Which of 12 crystals that contain oxygen has a maximum zone-centre phonon frequency without LO shift of 249.47 cm⁻¹, within 20.00 cm⁻¹? The maximum zone-centre phonon frequency without LO shift is calculated for one candidate at a time with HISS in the unnamed plane-wave code.

Known from earlier work, the volume per atom of each candidate is shown below.

| candidate | structure | volume per atom (Å³) |
|---|---|---|
| TaAl2N3O | Immm | 11.8 |
| CdO | wurtzite | 16.0 |
| BaO | P6_3/mmc | 24.5 |
| BaSrHf2O6 | Imm2 | 14.0 |
| Bi2SeO2 | I4/mmm | 18.2 |
| Mg2Sc6O | Fm-3m | 21.0 |
| CdO | rock salt | 12.8 |
| Zn2SiSnO6 | R3 | 9.6 |
| Sr2SiO4 | I4/mmm | 11.8 |
| LaCuO2 | P6_3/mmc | 18.0 |
| La2TaN3O | Immm | 14.6 |
| NiAgO2 | R-3m | 11.4 |

Earlier results for crystals that contain oxygen show that those with a larger volume per atom mostly have a lower maximum zone-centre phonon frequency without LO shift. This guides the choice among the candidates.

1. The first candidate is La2TaN3O, with a maximum zone-centre phonon frequency without LO shift of 677.44 cm⁻¹.
2. To lower the result, we choose Mg2Sc6O, whose volume per atom of 21.0 Å³ is larger. The calculation gives 334.31 cm⁻¹.
3. This is too high, so a crystal with a larger volume per atom is next: BaO, with 24.5 Å³. It gives 260.97 cm⁻¹.

BaO meets the target with 260.97 cm⁻¹, after three runs.